We search 13 crystals that contain tin for one with a minimum direct gap of 1.573 eV, within 0.100 eV. One candidate at a time is calculated with rSCAN in VASP. The structures used here are not relaxed with the same method. They were relaxed earlier with r2SCAN.

The mean atomic mass is known for all candidates and is given below.

| candidate | structure | mean atomic mass (u) |
|---|---|---|
| SiGeSn2O8 | Pmmm | 39 |
| WSnO5 | I4mm | 55 |
| InAgSn2O6 | I-42m | 56 |
| SrCaSn2O6 | P4/mmm | 46 |
| ZrPtSn2Se8 | C2/m | 96 |
| ZrSnS4 | Imma | 56 |
| Si3SnO8 | P-4m2 | 28 |
| ZnSn2O3 | C2/m | 58 |
| Rb2SnBr6 | Fm-3m | 85 |
| GeSnO4 | C2 | 43 |
| HfSnO4 | Cmmm | 60 |
| GeSn4PbTe6 | C2/m | 127 |
| MgSnAs2 | I-42d | 73 |

Earlier results for crystals that contain tin show that those with a higher mean atomic mass mostly have a smaller minimum direct gap. This rule guides the choice of the next candidate.

First, Si3SnO8 is calculated. The result is a minimum direct gap of 4.283 eV. To lower the result, we choose a higher mean atomic mass. The candidate Rb2SnBr6 (85 u) gives 1.615 eV. This result is within the tolerance, so this is the crystal being sought.